Sought: the biaxial strain in the (001) plane at which the volume per atom of Y2VPO8 (I-4m2) reaches 12.66 Å³, within 0.03 Å³. This is answered by calculations with PET-OMat-S in UPET 0.3.1. Calculations are possible at -3, -2, -1 and 0 % and at no other setting.

The first run is made at 0 %. Result: 13.03 Å³. The value so far is too high. Since stretching a crystal usually gives it more volume, -1 % was run next. It gave 12.85 Å³. The last two runs, joined by a straight line, point to about -2.1 %. At -2 %, the nearest available, 12.66 Å³ is obtained. This is within the tolerance of the target, and the search ends.